Finding the share of Si replaced by Sn that gives SiGe (zinc blende) the wanted bulk modulus

The task is to find the share of Si replaced by Sn at which the bulk modulus of SiGe (zinc blende) reaches 56.41 GPa, within 2.00 GPa. We answer this with LDA calculations in CP2K 2026.2. The available settings are 0, 25, 50, 75 and 100 %. Nothing in between can be computed.

We start at 50 % and get 68.75 GPa. The value is above the target, but from a single run we cannot tell the direction. A second run at 25 % gives 76.63 GPa. From the last two runs, a linear estimate puts the target at roughly 89 %. We run at 100 %, as close as we can get, and obtain 55.65 GPa. The result lies within the tolerance, which completes the search.

All runs from this page are collected below, in the order in which they were done.

| share replaced (%) | bulk modulus (GPa) |
|---|---|
| 50 | 68.75 |
| 25 | 76.63 |
| 100 | 55.65 |